Which crystal has an ionisation energy of 6.3 eV, within 0.1 eV? There are 11 films with (11-20) faces to choose from. We calculate the ionisation energy for one at a time, with rev-vdW-DF2 in CP2K. All structures were first relaxed. This was done with PBE.

Start with what is known. Earlier calculations give the following band gaps for the candidates.

\begin{tabular}{lrrr}
\hline
candidate & crystal structure & film & band gap (eV) \\
\hline
AlBN2(11-20) & R3m & 5.7 Å & 2.4 \\
CaGa2As2(11-20) & R-3m & 4.0 Å & 1.0 \\
TaSiC2(11-20) & R3m & 6.4 Å & 0.2 \\
Zn4CdSe5(11-20) & R3m & 6.2 Å & 1.7 \\
Al2Ga2Sb3As(11-20) & R3m & 10.8 Å & 0.6 \\
ZnHgS2(11-20) & P3m1 & 4.0 Å & 2.1 \\
HfTiSi2C4(11-20) & P3m1 & 8.1 Å & 0.9 \\
Ga4InAs2P3(11-20) & R3m & 6.0 Å & 0.5 \\
SiGe(11-20) & P3m1 & 7.9 Å, H-capped & 1.3 \\
AlInAsP(11-20) & P3m1 & 10.3 Å & 1.1 \\
AlBPN(11-20) & P3m1 & 6.3 Å & 2.0 \\
\hline
\end{tabular}

Among films with (11-20) faces, a larger band gap mostly goes with a higher ionisation energy. This is known from earlier results, and it guides our choice.

For SiGe(11-20), the first candidate, we get 4.8 eV. The value is below the target. The next candidate should have a larger band gap. We take ZnHgS2(11-20), whose band gap is 2.1 eV. The result is 6.3 eV. This matches the target of 6.3 eV, so this crystal is the answer.